Calculations with PBE in VASP 6.6.1 locate the biaxial strain in the (100) plane at which the density of AuSn4 (Ccce) comes to 8.767 g/cm³, accepting a deviation of 0.010 g/cm³. We compute this quantity only at -3.6, -2.4, -1.2 and 0 %.

At 0 %, the calculation yields 8.486 g/cm³. Because stretching a crystal usually lowers its density and the present value is too low, we choose -1.2 % as the next setting. It gives 8.581 g/cm³. From a linear estimate, the target lies at about -3.5 %. The nearest setting we can use is -3.6 %, and it yields 8.768 g/cm³. This result lies within the tolerance, and the search ends.